**A crystal with a target minimum direct gap among crystals of space group P-6m2**

To find which of 13 crystals of space group P-6m2 reaches a minimum direct gap of 3.370 eV (within 0.200 eV), I ran r2SCAN in VASP on one candidate after another. The structures were relaxed beforehand with PBE, not with the method used for these values. The table below gives the known mean atomic mass of each candidate.

```
candidate  mean atomic mass (u)
Na2CdSnO4                    43
Mn2BiBr                     100
Mn2BiI                      111
MgHfIn2O6                    53
SnSiO4                       35
Sc3GaN4                      33
Mn2TeSe                      79
SiCO4                        17
Ga3InN4                      48
La2ScAlO6                    45
Al2CO                        20
TiSiO4                       23
ZnCdO2                       52
```

Among crystals of space group P-6m2, a higher mean atomic mass has mostly gone with a smaller minimum direct gap in earlier results. I relied on that when picking candidates.

I began with SiCO4. Its minimum direct gap comes out at 6.151 eV.

With the value too high, the next candidate is MgHfIn2O6, with a higher mean atomic mass (53 u). It yields 0.526 eV.

The straight line through the last two points hits the target around a mean atomic mass of 35 u. SnSiO4 is closest among the rest, with 35 u, and gives 3.316 eV.

So this crystal is the answer, after three runs.